We have 8 sheets that contain cadmium, and we want to find one with an ionisation energy of 7.08 eV, within 0.04 eV. The ionisation energy is calculated with PBE+D3(BJ) in Quantum ESPRESSO, one candidate at a time.

For each candidate, the mean nearest-neighbour distance is already known from earlier calculations. The table that follows lists them.

```
candidate                     form  mean nearest-neighbour distance (Å)
CdHgBr4                   2 layers                                 2.81
CdHgCl4               single layer                                 2.67
ZnCd3Cl8                  2 layers                                 2.58
ZnCdCl4                   2 layers                                 2.51
CdI2                      4 layers                                 3.00
CdF2           parallel, F over Cd                                 2.30
CdBr2                 single layer                                 2.80
CdCl2      turned 180°, Cl over Cl                                 2.65
```

Earlier results for sheets that contain cadmium show that those with a larger mean nearest-neighbour distance mostly have a lower ionisation energy. We can use this to guide our choice among the candidates.

The first candidate is CdI2. Its ionisation energy comes out as 6.24 eV. Too low. So the next pick has a smaller mean nearest-neighbour distance. CdBr2, with 2.80 Å, gives 7.20 eV. A linear estimate from the last two results suggests a mean nearest-neighbour distance of about 2.82 Å. Among the crystals still left, CdHgBr4 is nearest, at 2.81 Å. Its result is 6.94 eV. The search has now run its course without finding the crystal it was looking for. Based on the results and the rule we followed, the mean nearest-neighbour distance of that crystal should lie between 2.80 Å and 2.81 Å. The remaining candidates all lie outside this range. For reference, the closest result was that of CdBr2, at 7.20 eV.